## Target minimum direct gap of Zn2GeSnO6 (R3): search over strain along [0001] under uniaxial stress

For Zn2GeSnO6 (R3), the strain along [0001] under uniaxial stress is varied until the minimum direct gap is 1.503 eV within 0.010 eV. All runs use PBEsol+D3(BJ) in SIESTA 5.4.2. All calculations used structures relaxed earlier with PBEsol. The available settings are limited to -1.5, 0, +1.5 and +3 %.

At 0 % the result is 1.421 eV. This is too low, and one run does not show which way to go. A second run at -1.5 % gives 1.507 eV. This is within the tolerance. The search is complete after two runs. Between the runs, 1.503 eV is reached at about -1.43 % by interpolation.